### Finding the pressure at which Ti4CN3 (Pmmm) reaches a target lattice parameter a

For Ti4CN3 (Pmmm), the pressure giving a lattice parameter a of 2.989 Å within 0.002 Å is located with r2SCAN calculations in the unnamed plane-wave code. The accessible settings are limited to 0, 3, 6, 9 and 12 GPa.

A first run at 0 GPa gives 3.008 Å.

The value so far is too high. Since pressure usually shortens the lattice parameters, the next setting is 6 GPa, which gives 2.988 Å.

This meets the target within tolerance, which ends the search.